Which of 10 crystals that contain aluminium has a band gap of 1.24 eV, within 0.06 eV? Candidates are calculated one after another with LDA, run in Quantum ESPRESSO 7.5. Prior to these calculations, all structures had been relaxed with PBE.

For guidance, the already known mean atomic mass of every candidate is tabulated below.

```json
[
  {"candidate": "AlAs (zinc blende)", "mean atomic mass (u)": 50.95},
  {"candidate": "AlIn2N3 (P-3m1)", "mean atomic mass (u)": 49.77},
  {"candidate": "AlGaS3 (R3c)", "mean atomic mass (u)": 38.58},
  {"candidate": "MnAl (CsCl type)", "mean atomic mass (u)": 40.96},
  {"candidate": "YAlO3 (P6_3/mmc)", "mean atomic mass (u)": 32.78},
  {"candidate": "Al2CoRh (P4/mmm)", "mean atomic mass (u)": 53.95},
  {"candidate": "AlGaBiN (Pmm2)", "mean atomic mass (u)": 79.92},
  {"candidate": "AlGa2N3 (P-3m1)", "mean atomic mass (u)": 34.74},
  {"candidate": "AlGa2As3 (Imm2)", "mean atomic mass (u)": 65.20},
  {"candidate": "AlIn3AsP3 (Amm2)", "mean atomic mass (u)": 67.41}
]
```

Previous results for crystals that contain aluminium indicate that a higher mean atomic mass mostly comes with a smaller band gap. Candidates were chosen with this in mind. For Al2CoRh, taken first, the band gap is 0.00 eV. To bring the result up, AlGa2N3 is calculated next, with a lower mean atomic mass of 34.74 u. It gives 1.27 eV. The target of 1.24 eV is met by this crystal. The search is complete after two runs.